The exercise asked which of 12 crystals with the rock-salt structure had an effective electron mass of 0.31 mₑ, within 0.01 mₑ. The effective electron mass was calculated with WC in FLEUR, one candidate at a time. We took the crystal structures as previously relaxed with PBEsol.

The table below lists the minimum direct gap of each candidate, taken from earlier calculations.

| candidate | minimum direct gap (eV) |
|---|---|
| NaCl | 5.049 |
| LiCl | 6.345 |
| BaS | 2.137 |
| CaSe | 2.846 |
| MgSe | 2.521 |
| SrTe | 2.337 |
| PbTe | 0.639 |
| LiF | 9.065 |
| NaH | 4.571 |
| SrSe | 2.630 |
| SrO | 3.283 |
| MgO | 4.629 |

Earlier data on crystals with the rock-salt structure showed a larger minimum direct gap mostly paired with a larger effective electron mass. The next candidate was chosen with this in mind.

1. We began with NaH and obtained 0.47 mₑ.
2. Being too high, the result led to the choice of MgSe, a crystal with a smaller minimum direct gap of 2.521 eV, which yielded 0.29 mₑ.
3. Treating the last two results as lying on a straight line suggested a minimum direct gap of about 2.749 eV, so CaSe, with 2.846 eV, was calculated next, yielding 0.37 mₑ.
4. The last value exceeded the target, so SrSe, with its smaller minimum direct gap of 2.630 eV, was calculated next, giving 0.37 mₑ.

After four runs, the search was stopped. The results gathered and the guiding rule placed the minimum direct gap of the wanted crystal between 2.521 eV and 2.630 eV, but no remaining candidate had a value there. Of the crystals computed, MgSe came closest, with 0.29 mₑ.